**Screening crystals that contain titanium for a given shear modulus**

Among 13 crystals that contain titanium, we look for a shear modulus of 178.46 GPa within 6.00 GPa, calculating one candidate after another with PBEsol in the unnamed code.

Known values of the formation energy, from earlier calculations, are as follows:

```
candidate     structure  formation energy (eV/atom)
TiAlWMo           F-43m                     -0.1233
Ti3Co4Cu           R-3m                     -0.3598
Hf4TiN5          I4/mmm                     -1.8705
TiZnCu2S4         I-42m                     -0.7741
TiWGe             P-62m                     -0.3126
TiNb4CN4           P3m1                     -1.1708
Ti3Ag        Cu3Au type                      0.0644
TiFe2O4          spinel                     -1.8586
Zr4Ti4CuAg3        I4mm                     -0.0676
TiTaSiC3           Imm2                     -0.2413
MgZr2Ti          P4/mmm                     -0.0025
Ti2CoCuSb2          R3m                     -0.3638
TiTaCu2         Heusler                      0.0809
```

For crystals that contain titanium, earlier results link a higher formation energy to a lower shear modulus in most cases. Candidates are picked with this in mind.

The first result, for Ti3Co4Cu, is 38.42 GPa. Since the value is below the target, we turn to Hf4TiN5, with a lower formation energy of -1.8705 eV/atom. It returns 176.72 GPa. With this, the crystal that was looked for is found.